We searched 12 crystals of four elements for one with a volume per atom of 28.39 Å³, within 0.70 Å³, calculating the volume per atom of each candidate in turn with PBE in CP2K 2026.2.

For all candidates, the mean atomic mass was available in advance, as listed in the following table.

| candidate | structure | mean atomic mass (u) |
|---|---|---|
| AlGaBi2O6 | R3 | 61 |
| NiPtIr2Si4 | Pm | 94 |
| MgCd2Ag4Sn | R-3m | 100 |
| ScTaGe2Pb2 | C2 | 131 |
| Hf3Nb3Al2C4 | P3m1 | 76 |
| In2BSb2P | Imm2 | 86 |
| Mg4SiSnO8 | C2/m | 27 |
| Mg2HfTiO6 | R3m | 37 |
| ZnAlNi6C2 | P4/mmm | 47 |
| MnCd5Te4Se2 | Cm | 107 |
| Sc2AlInN4 | R-3m | 36 |
| Sc2GaInN4 | I4/mmm | 41 |

The choice of the next candidate followed earlier results for crystals of four elements, in which a higher mean atomic mass was mostly accompanied by a larger volume per atom.

We started with Sc2AlInN4, which gave 11.17 Å³.

With the result too low, we chose MnCd5Te4Se2, whose mean atomic mass of 107 u was higher. Its calculation gave 33.37 Å³.

A linear estimate from the last two results placed the target near a mean atomic mass of 91 u. The closest remaining candidate was NiPtIr2Si4 (94 u), which gave 14.23 Å³.

A linear estimate based on the last two results gave a mean atomic mass of about 104 u. MgCd2Ag4Sn, with 100 u, came nearest of the candidates left and gave 20.18 Å³.

No crystal was found. The guiding rule, together with the values obtained so far, narrowed the expected mean atomic mass to the range from 100 u to 107 u, yet no candidate left untried lay within it. The nearest value came from MnCd5Te4Se2, which gave 33.37 Å³.